This search concerned the share of Zn replaced by Mg needed for ZnO (rock salt) to reach a mean nearest-neighbour distance of 2.1216 Å, within 0.0002 Å. The mean nearest-neighbour distance was calculated with PBEsol, using SIESTA. Only the settings 0, 25, 50, 75 and 100 % were available for the runs.

The search began at 0 %, which gave 2.1340 Å.

At the outermost setting the value was too high. This left the settings on one side only, and of these 25 % was taken next. It gave 2.1295 Å.

Drawing a straight line through the last two results placed the target near 69 %. The closest setting available was 75 %, and it gave 2.1215 Å.

The result lay within the tolerance of the target, so the search for 2.1216 Å was complete after three runs.